Which pressure brings the lattice parameter c of HfB2 (P6/mmm) to 3.4319 Å, within 0.0040 Å? Calculations with PET-OMAD-S, carried out in UPET, settle this. Calculations can be run only at the settings 0, 4, 8, 12 and 16 GPa.

At 0 GPa, the calculation yields 3.4564 Å. The current value is too high. Since pressure usually shortens the lattice parameters, the setting should move accordingly. The next run uses 4 GPa. Its value is 3.4318 Å. The tolerance is satisfied. The search therefore ends.